# Screening crystals of four elements by formation energy

Our aim is a crystal with a formation energy of -0.38 eV/atom, within 0.09 eV/atom, among 14 crystals of four elements. We calculate candidates one after the other with SCAN in VASP.

The candidates and their mean nearest-neighbour distances, known from earlier calculations, appear in the table.

```
candidate,mean nearest-neighbour distance (Å)
KGaSiO4 (P6_3),1.8338
Al3CoNiRu (P3m1),2.4602
MgZn2CdO4 (Pm),1.9753
TaNbCN (P4/mmm),2.2178
AlInSbN (R3m),2.1534
SiGeSn2O8 (Pmmm),1.8994
Al3NiCuRu (P3m1),2.5043
Li2InRhO4 (P-3m1),1.8566
Y2Sc5AlN8 (C222),2.2319
GaInHgTe4 (I-4),2.6949
AlGa2In3As6 (P31m),2.5040
Y3Al3Ga2N8 (Pm),1.9589
BaZr2SnO6 (Amm2),2.1340
AlTlAsP (R3m),2.4379
```

The search relies on earlier results for crystals of four elements, in which a larger mean nearest-neighbour distance mostly comes with a higher formation energy.

The search begins with KGaSiO4. Its formation energy is -2.60 eV/atom.

To bring the value up, we take Al3CoNiRu, a crystal with a larger mean nearest-neighbour distance of 2.4602 Å. The result is -0.79 eV/atom.

A linear estimate from the last two results suggests a mean nearest-neighbour distance of roughly 2.6021 Å. The closest remaining candidate is GaInHgTe4, with 2.6949 Å, whose calculation yielded -0.32 eV/atom.

With this result the crystal matches -0.38 eV/atom, and the search stops after three runs.